The target is a density of 6.22 g/cm³ for HfTiSi4 (F222), to within 0.01 g/cm³. Runs with MACE-MPA-0 in MACE at different values of the strain along [001] under uniaxial stress are used to locate it. We were able to run the calculations at -1, 0, +1 and +2 %, and at no other settings.

At 0 %, the starting point, the result is 6.19 g/cm³. With the value too low, the choice of the next setting follows from the fact that stretching a crystal usually lowers its density. Accordingly, -1 % is tried next, and it yields 6.22 g/cm³. The search ends here, since 6.22 g/cm³ at -1 % lies within the tolerance.